### The biaxial strain in the (001) plane that gives BaCaTi2O6 (Amm2) a chosen mean nearest-neighbour distance

For BaCaTi2O6 (Amm2), the mean nearest-neighbour distance depends on biaxial strain in the (001) plane. The aim is a value of 2.0240 Å, within 0.0007 Å. The calculations are done with PBE in VASP. The settings at which a calculation may be performed are restricted to -1, 0, +1 and +2 %.

The search begins at 0 %. There the value is 2.0260 Å. So far the result was too high. It is known that stretching a crystal usually moves its atoms apart. That pointed to -1 % as the next setting. The run gave 2.0223 Å. The available settings cannot reach 2.0240 Å. The target lies between the results of the neighbours -1 % and 0 %. Each result is outside the tolerance. The nearer one belongs to -1 %: 2.0223 Å. On a straight line, the target would be reached at about -0.5 %.